Goal: find a crystal among 8 films that contain gallium with a band gap of 1.05 eV ± 0.04 eV. Each candidate gets its own PBE run in the unnamed plane-wave code. From earlier calculations, the mean nearest-neighbour distance of each candidate is already known:

| candidate | crystal structure | film | mean nearest-neighbour distance (Å) |
|---|---|---|---|
| GaInN2(010) | R-3m | 9.5 Å | 2.0416 |
| Ga3InN4(010) | Cm | 8.3 Å | 1.9467 |
| Ga4SbAsP2(11-20) | R3m | 10.2 Å | 2.4213 |
| Ga2SbAs(11-20) | R3m | 10.6 Å | 2.5277 |
| AlGa2As2P(11-20) | P3m1 | 4.0 Å | 2.3705 |
| Ga2InAu2(0001) | P6_3/mmc | 6.6 Å | 2.6336 |
| Mn3Ga2InNi6(10-10) | P-3m1 | 10.8 Å | 2.4526 |
| Ga3Ge2(10-11) | R-3m | 7.9 Å | 2.7437 |

For films that contain gallium, previous results show the band gap is mostly smaller where the mean nearest-neighbour distance is larger. We use this to pick the next candidate.

I started with Ga4SbAsP2(11-20), which gives a band gap of 0.70 eV.

That's too low, so next is a crystal with a smaller mean nearest-neighbour distance: GaInN2(010), at 2.0416 Å. It gives 0.00 eV.

Against the rule of thumb, GaInN2(010) moved away from the target. Mean nearest-neighbour distance is a guide, not the whole story. Since the value is below the target, Ga3InN4(010) follows, its mean nearest-neighbour distance of 1.9467 Å being smaller. It returns 1.03 eV.

So this crystal is the one, and no further candidates need checking.